### Search over biaxial strain in the (010) plane for a given band gap of Mg3ZnO4 (Pmm2)

For Mg3ZnO4 (Pmm2), the band gap depends on the biaxial strain in the (010) plane. Runs with PBE in GPAW find the biaxial strain in the (010) plane that gives 1.983 eV, within 0.010 eV. The structures used here come from a relaxation with PBEsol. That step came first. Calculations can be done at -1.5, -0.75, 0, +0.75 and +1.5 % and at no other setting.

First run at +1.5 %. Result: 1.823 eV. Run 1 was at an end of the available range. The value was too low. The search continues on the one remaining side. Setting 0 % gives 1.927 eV.

From the last two runs, a straight line puts the target at about −0.81 %. At −0.75 %, the closest setting, the run gives 1.986 eV. This lies within the tolerance. The search is complete after three runs.